Which of the crystals that contain yttrium reaches a target formation energy

Candidates from a set of 11 crystals that contain yttrium are calculated one at a time with LDA in CP2K 2026.2, until one shows a formation energy of −1.7384 eV/atom within 0.0500 eV/atom. For each candidate, the volume per atom is known from earlier calculations and appears in the table below.

<table>
<tr><th>candidate</th><th>volume per atom (Å³)</th></tr>
<tr><td>KYCdN2 (P-4m2)</td><td>21.076</td></tr>
<tr><td>YAl2GaN4 (P-42m)</td><td>12.102</td></tr>
<tr><td>YSc2In2N5 (Imm2)</td><td>12.121</td></tr>
<tr><td>CsYNi4As4 (C2/m)</td><td>19.058</td></tr>
<tr><td>Y2Ge2Te5 (P-3m1)</td><td>29.297</td></tr>
<tr><td>Y2ScInN4 (C2/m)</td><td>12.763</td></tr>
<tr><td>LaYN2 (P4/mmm)</td><td>16.071</td></tr>
<tr><td>YAl2GaN4 (P3m1)</td><td>12.073</td></tr>
<tr><td>YSc5N6 (P-3m1)</td><td>11.373</td></tr>
<tr><td>YScAl2N4 (Cm)</td><td>10.537</td></tr>
<tr><td>YAlGa3In3N8 (Pm)</td><td>13.292</td></tr>
</table>

Earlier results for crystals that contain yttrium show that those with a larger volume per atom mostly have a higher formation energy, and this trend guides the choice among the candidates. The search begins with YAl2GaN4 (P3m1), which yields −1.3947 eV/atom. To bring the value down, we select YScAl2N4, whose volume per atom of 10.537 Å³ is smaller, and obtain −1.7536 eV/atom. This crystal is the one sought, and the search ends.